Among 14 films that contain oxygen, which one has an electron affinity equal to 4.367 eV, to within 0.100 eV? We answer this by calculating the electron affinity of candidates in turn, using WC in Quantum ESPRESSO. Before these calculations were made, each structure was relaxed using r2SCAN.

For each candidate the band gap has been calculated before, and the values are listed in the table.

```
candidate        crystal structure    film  band gap (eV)
K2HBrO(100)                 P2_1/m   6.3 Å            3.4
MgO(001)                 rock salt   4.2 Å            3.5
HfGeO4(10-10)               P6_3mc   5.2 Å            1.2
BaO2(110)                   I4/mmm  16.0 Å            2.1
KAlMo2O8(10-10)              P-3m1   9.7 Å            0.5
Li2SiO3(110)                Cmc2_1  14.0 Å            4.4
MoPbO4(001)                 I4_1/a  12.0 Å            2.7
NaSbO2(110)                   C2/c   9.2 Å            1.8
RbBrO3(11-20)                  R3m  12.3 Å            4.2
CaMoO4(001)                 I4_1/a   5.7 Å            3.6
ZnWO4(010)                    P2/c  11.4 Å            3.0
BiPO4(100)                    Cmcm  10.5 Å            3.2
Ta2O5(010)                    Cmmm  19.5 Å            1.0
SrZrO3(100)                   Pnma   8.7 Å            3.5
```

In earlier results for films that contain oxygen, those with a larger band gap have mostly had a smaller electron affinity, so we choose candidates with this in mind.

We begin with Ta2O5(010), and its electron affinity is found to be 4.650 eV. That is too high, so we turn to a crystal with a larger band gap: HfGeO4(10-10), whose band gap is 1.2 eV. It gives 4.458 eV. This is the crystal that meets the target of 4.367 eV, and we stop after two runs.